The target was a band gap of 2.584 eV, within 0.300 eV, among 15 crystals of three elements. Each candidate was calculated separately with G0W0@PBE in VASP. Structural relaxation had been carried out earlier with a different method, PBEsol. For all candidates, the mean atomic mass had been known in advance:

| candidate | structure | mean atomic mass (u) |
|---|---|---|
| Ba2SnO4 | I4/mmm | 65.3 |
| K2SnF6 | P-3m1 | 34.5 |
| K2MgF4 | I4/mmm | 25.5 |
| CaMgCl4 | P4/mmm | 34.4 |
| ScBN2 | R3m | 20.9 |
| MgGeN2 | R-3m | 31.2 |
| NaInSe2 | R-3m | 73.9 |
| TaBiO4 | Cmmm | 75.7 |
| NbAg3S4 | P-43m | 68.1 |
| SiGeO4 | P-42_1m | 27.5 |
| SrClF | P4/nmm | 47.4 |
| CoSbS | P2_13 | 70.9 |
| ZrSiO4 | I-4m2 | 30.6 |
| HfGeO4 | I4_1/a | 52.5 |
| NaLi5Bi2 | P3m1 | 59.5 |

Earlier results for crystals of three elements had shown that those with a higher mean atomic mass mostly had a smaller band gap. This guided the choice of candidates.

The first candidate was K2MgF4, with a band gap of 10.488 eV.

A result that high called for a higher mean atomic mass. The next candidate, TaBiO4, with a mean atomic mass of 75.7 u, gave 2.561 eV.

The result matched the target of 2.584 eV within the tolerance, so this crystal was the one sought.